Sought: the share of Ge replaced by Sn at which GeI2 (R-3m) has a volume per atom of 36.88 Å³, within 0.20 Å³. Calculated with rVV10 in the unnamed plane-wave code. The settings open to calculation are 0, 25, 50, 75 and 100 %, and no others.

A first run at 25 % yields 38.04 Å³.

This is too high, and one run does not show which way to go. A second run at 75 % gives 40.48 Å³.

Taking the last two runs as a straight line, the target falls at about 1 %. The closest setting available, 0 %, yields 36.76 Å³.

The result is within the tolerance, and the search stops.